# Finding the biaxial strain in the (0001) plane that gives ScInO3 (R32) the wanted volume per atom

We want to find the biaxial strain in the (0001) plane at which ScInO3 (R32) has a volume per atom of 12.329 Å³, within 0.020 Å³. The runs are done with r2SCAN in VASP. Keep in mind that calculations are available only at -1, 0, +1 and +2 %, so the answer has to be one of these settings.

Starting at +2 %, we find 12.587 Å³.

So far the result is too high. Recall that stretching a crystal usually gives it more volume. Following that, we try +1 % next and obtain 12.460 Å³.

From the last two runs, a linear estimate gives roughly 0.0 %. The closest available choice is 0 %, where we find 12.335 Å³.

At 0 % we obtain 12.335 Å³, which is close enough to 12.329 Å³. The search took three runs.